At which strain along [001] under uniaxial stress does the volume per atom of GaCuBTe4 (I-4) come to 26.32 Å³, within 0.02 Å³? This is found out here by a series of calculations with PBE, carried out in GPAW 26.7.0. It should be kept in mind that runs are possible at -3, -2, -1 and 0 % and at no other settings.

The first run is made at 0 %, and a value of 26.46 Å³ is obtained. So far the result is too high. It is known that stretching a crystal usually gives it more volume. Accordingly, -2 % is tried next, and 26.19 Å³ is obtained. The next setting is found with a straight line through the last two runs, which meets the target at about -1.0 %. At -1 %, the nearest setting available, a value of 26.32 Å³ is obtained. The target is therefore met within the tolerance, and the search ends here after three runs.